Calculations with LDA in CP2K 2026.2 are used to find the strain along [100] under uniaxial stress at which SiGe5 (Imm2) has a minimum direct gap of 0.834 eV, to within 0.004 eV. The choice is limited to -3, -2, -1 and 0 %, because runs were possible only at these settings.

The first run, at 0 %, gives 0.848 eV. With the first run at the limit of the range and its value too high, only the settings on the far side were left to try. -1 % came next and gave 0.837 eV. This is within the tolerance, so the search ended after two runs.